MoN (NiAs type): adjusting pressure to reach a given maximum zone-centre phonon frequency without LO shift

The question is which pressure gives MoN (NiAs type) a maximum zone-centre phonon frequency without LO shift of 628 cm⁻¹, allowing a deviation of 2 cm⁻¹. I answer it with the unnamed code, at the PBE level. For this question I am restricted to runs at 0, 2.5, 5, 7.5 and 10 GPa.

Beginning with 5 GPa, I get 623 cm⁻¹. Too low. To find the direction I need a second point, and at 2.5 GPa I obtain 614 cm⁻¹.

A linear estimate from the last two runs puts the target near 6.4 GPa. I run at 7.5 GPa, the closest available setting, and get 631 cm⁻¹. No available setting meets the target. The neighbouring settings 5 GPa and 7.5 GPa give results on either side of 628 cm⁻¹, and neither is close enough. I report 7.5 GPa as the closest, with 631 cm⁻¹, and estimate by linear interpolation that the target would be reached at about 6.6 GPa.